The question here is which of 9 crystals that contain tin reaches an estimated Vickers hardness of 8.1 GPa, give or take 0.1 GPa. We calculated the estimated Vickers hardness one candidate at a time, using LDA in CP2K 2026.2.

From earlier calculations we already know the volume per atom for every candidate. These values are shown here:

<table>
<tr><th>candidate</th><th>volume per atom (Å³)</th></tr>
<tr><td>Si3Sn5 (P-43m)</td><td>27.512</td></tr>
<tr><td>SiSn (R-3m)</td><td>25.735</td></tr>
<tr><td>Si6GeSn5 (Cm)</td><td>26.655</td></tr>
<tr><td>Si7Sn3 (R3m)</td><td>23.245</td></tr>
<tr><td>GeSn (wurtzite)</td><td>27.219</td></tr>
<tr><td>Si4GeSn3 (P2)</td><td>24.356</td></tr>
<tr><td>Si5Sn (I-4m2)</td><td>21.494</td></tr>
<tr><td>Si3Ge4Sn (P-43m)</td><td>22.081</td></tr>
<tr><td>Si6SnC (Pm)</td><td>18.265</td></tr>
</table>

Our choice was guided by earlier results for crystals that contain tin, where those with a larger volume per atom mostly have a lower estimated Vickers hardness. First we calculated Si7Sn3: 7.6 GPa. This is lower than we want, so we went to Si3Ge4Sn, whose volume per atom of 22.081 Å³ is smaller. We get 8.1 GPa. That is close enough, so this is the one.